### Finding the share of Te replaced by Se at which Bi2Sb4Te9 (single layer) reaches a target formation energy

The aim is the share of Te replaced by Se at which Bi2Sb4Te9 (single layer) has a formation energy of −0.31 eV/atom, to within 0.01 eV/atom. Calculations use r2SCAN in VASP. Only the settings 0, 33.3, 44.4, 88.9 and 100 % are available for calculation, and no values in between can be run.

Starting at 33.3 %, the result is −0.20 eV/atom. That is too high, and one run does not show which way to go, so a second run follows at 88.9 %. It gives −0.27 eV/atom.

The last step went the right way but not far enough, so 100 % comes next. It gives −0.30 eV/atom. That meets the target: at 100 %, the result is −0.30 eV/atom, after three runs.

The table below lists every run described above, in the order in which they were made.

| share replaced (%) | formation energy (eV/atom) |
|---|---|
| 33.3 | −0.20 |
| 88.9 | −0.27 |
| 100 | −0.30 |